### Which of the crystals that contain zinc comes closest to a target minimum optical phonon frequency

The question is which of 8 crystals that contain zinc has a minimum optical phonon frequency of 39 cm⁻¹, within 2 cm⁻¹. The minimum optical phonon frequency is calculated with SevenNet-l3i5+D3(BJ) in SevenNet, one candidate at a time.

From earlier calculations, the bulk modulus of each candidate is already known:

```
candidate   structure  bulk modulus (GPa)
ZnAlTlO4          R3m              150.63
Zn7HgSe2S6         Cm               68.78
ZnInTlO4          R3m              128.61
ZnSiO3             Cm              121.23
ZnSnSe2           R3m               30.51
ZnGaTlO4          R3m              147.56
MgZnGe2O6      Pmc2_1              203.39
Zn3HgTe4         P3m1               45.96
```

Earlier results for crystals that contain zinc show that those with a higher bulk modulus mostly have a higher minimum optical phonon frequency, which helps guide the choice.

A first run on ZnInTlO4 yields 59 cm⁻¹. Since the result is above the target, I picked Zn7HgSe2S6, with a lower bulk modulus of 68.78 GPa, and got 25 cm⁻¹. That is too low, so a crystal with a higher bulk modulus comes next: ZnSiO3, whose bulk modulus is 121.23 GPa. It gives 45 cm⁻¹. After three runs, I have to report no hit. The guiding rule, together with what the runs gave, puts the bulk modulus of the wanted crystal between 68.78 GPa and 121.23 GPa, with 39 cm⁻¹ as the aim. No candidate left untried falls there. Nearest was ZnSiO3, with 45 cm⁻¹.